For LiNbO2 (P6_3/mmc), we vary the biaxial strain in the (10-10) plane until the in-plane stress matches −8.51 GPa within 0.80 GPa. All runs use HISS in the unnamed code. The available settings are limited to -2, -1, +1 and +2 %.

A first run at −1 % gives a value of −4.20 GPa. So far the result is too high. From physics, more stretching needs more tensile stress. This points to −2 %, and the run gives −8.75 GPa.

This lies within the tolerance of the target, and the search ends here. Interpolation between the runs gives about −1.95 % as the setting for exactly −8.51 GPa.